### Finding the biaxial strain in the (10-10) plane at which InPdSn2 (P-3m1) reaches a target density

This search varies the biaxial strain in the (10-10) plane for InPdSn2 (P-3m1) until its density comes within 0.01 g/cm³ of 7.68 g/cm³. Each run uses PBEsol in CP2K. Runs are possible only at -2.4, -1.2, 0, +1.2 and +2.4 %.

At 0 %, the first result is 7.74 g/cm³. With the value too high, the search turns to +2.4 %, because stretching a crystal usually lowers its density. The run gives 7.59 g/cm³.

A straight line through the last two results puts the target at roughly +1.0 %. At +1.2 %, the nearest setting available, the value is 7.68 g/cm³. That is within the tolerance. The search ends after three runs.